Task: among 13 crystals of four elements, find one with a volume per atom of 16.8 Å³ ± 0.9 Å³. Candidates are calculated one by one with PBE in VASP 6.6.1. Candidates and their mean atomic masses, known in advance:

```
candidate           mean atomic mass (u)
Co2Ru4WMo (P-6m2)                 100.24
Y2TiMnO6 (P4/mmm)                  37.66
In2CdTe2Se2 (Fmm2)                107.88
Hf2TiVSi4 (Pmm2)                   71.02
Cs4NbBiCl12 (R-3m)                 69.94
ScZn2Al3O8 (Cm)                    27.48
HfSiN2O (Cm)                       50.12
MgSc2PbO6 (P-6m2)                  41.74
HoVB3C (Pbam)                      43.39
YScAl4N6 (Pm)                      27.15
Al4NiCu2Ir (Pmmm)                  60.74
Ga2In3AsN4 (R3m)                   61.49
V3Mn3Si2Ge (Ima2)                  49.60
```

In earlier results for crystals of four elements, the volume per atom is mostly larger where the mean atomic mass is higher. This was taken as a guide for the search among crystals of four elements.

The first candidate is ScZn2Al3O8. Its volume per atom comes out as 10.6 Å³. Since the result is too low, HoVB3C follows, its mean atomic mass being higher at 43.39 u. It gives 9.6 Å³. Contrary to expectation, HoVB3C lies further from the target. So the mean atomic mass alone does not decide the outcome, and the search goes on. Since the result is too low, Ga2In3AsN4 follows, its mean atomic mass being higher at 61.49 u. It gives 16.6 Å³. The crystal sought is therefore this one. No further candidates were examined.